### Searching crystals of space group Fd-3m for a chosen elastic constant C44

Among 9 crystals of space group Fd-3m, we calculate the elastic constant C44 of one candidate at a time with PET-MAD-S 1.6 in UPET, looking for one within 0.80 GPa of 39.86 GPa. Previous calculations provide a starting point: the volume per atom of each candidate, shown here.

```
candidate  volume per atom (Å³)
SnS2                      23.58
Al3S4                     18.20
Ga3Te4                    29.01
WS2                       17.79
TiS2                      19.60
Al3Te4                    28.27
LiTl                      21.93
SnSe2                     27.03
V2Pb2O7                   12.22
```

For crystals of space group Fd-3m, earlier results show that volume per atom and elastic constant C44 tend to move in opposite directions: a larger volume per atom mostly means a lower elastic constant C44. We use this to pick the next candidate.

1. We start with V2Pb2O7, which comes out at 51.53 GPa.
2. The value lies above the target. A crystal with a larger volume per atom should help, so WS2 (17.79 Å³) is next, giving 39.63 GPa.

This is the crystal we were looking for.